# Search among crystals that contain silicon for a target maximum zone-centre phonon frequency without LO shift

The question was which of 10 crystals that contain silicon has a maximum zone-centre phonon frequency without LO shift of 735 cm⁻¹, within 30 cm⁻¹. We calculated the maximum zone-centre phonon frequency without LO shift for one candidate at a time with HISS in the unnamed code. From earlier calculations we had the following values of bulk modulus for the candidates.

```
candidate     structure  bulk modulus (GPa)
SiGeSn2O8         I-4m2              246.06
Zn2Si      antifluorite               81.56
NiSi2          fluorite              175.95
HfZn2SiO6            R3              239.49
Cd2Si      antifluorite               64.25
Zn2SiSnO6            R3              253.37
Ti2SiGeO8         I-4m2              265.96
ZrTa2SiC4          P3m1              199.02
BaMgSi3           I-4m2               52.67
HfTa2SiC4          P3m1              204.17
```

Earlier results for crystals that contain silicon showed that those with a higher bulk modulus mostly have a higher maximum zone-centre phonon frequency without LO shift. This guided the choice of candidates.

We started with NiSi2, which gave 347 cm⁻¹. The value was below the target. We moved to a higher bulk modulus and took Ti2SiGeO8 (265.96 GPa), which gave 1022 cm⁻¹. Joining the last two results by a straight line gave a bulk modulus of about 227.69 GPa. We took HfZn2SiO6, the nearest remaining candidate at 239.49 GPa, and got 841 cm⁻¹. A straight line through the last two results put the target at a bulk modulus of about 223.99 GPa. The nearest remaining candidate was HfTa2SiC4 (204.17 GPa), which gave 755 cm⁻¹. That matched the target of 735 cm⁻¹, and no further crystals were checked.